Setting the biaxial strain in its plane for a target ionisation energy in MoO3 (single layer)

The task is to find the biaxial strain in its plane at which MoO3 (single layer) has an ionisation energy of 8.551 eV, within 0.009 eV. Calculations with PBE, run in VASP, provide the answer. All geometries had first been relaxed with PBEsol, a different method from the one used here. The available runs cover 0, +0.75, +1.5 and +2.25 % and nothing in between.

At 0 %, the first calculation yields 8.482 eV.

The search began at one boundary of the settings, where the value proved too low. Moving to the only side left, it tries +0.75 % and finds 8.527 eV.

Drawing a straight line through the last two points puts the target near +1.15 %. The closest setting we can use is +1.5 %, and it yields 8.572 eV.

The search ends without a match. The target, 8.551 eV, falls between the results for +0.75 % and +1.5 %, two adjacent settings, yet both miss it by more than the tolerance. The nearest result is 8.572 eV, from +1.5 %. Drawing a straight line between the two results puts the target at roughly +1.15 %.